Goal: find the strain along [11-20] under uniaxial stress at which Zn3Cd3SeS5 (P3m1) has a volume per atom of 22.85 Å³ within 0.02 Å³, using Stillinger-Weber calculations in LAMMPS. At settings other than 0, +1, +2 and +3 %, no runs can be done.

With 0 % as the starting point, the value is 22.68 Å³. So far the result is too low. Because stretching a crystal usually gives it more volume, the search turns to +1 %. The run there gives 22.79 Å³. From the last two results, a straight line suggests roughly +1.5 %. The nearest choice is +2 %, which gives 22.90 Å³. Outcome: no setting qualifies. The target, 22.85 Å³, sits between the results for the adjacent settings +1 % and +2 %, and both miss the tolerance. Best is +2 %, at 22.90 Å³. A linear estimate places the target near +1.5 %.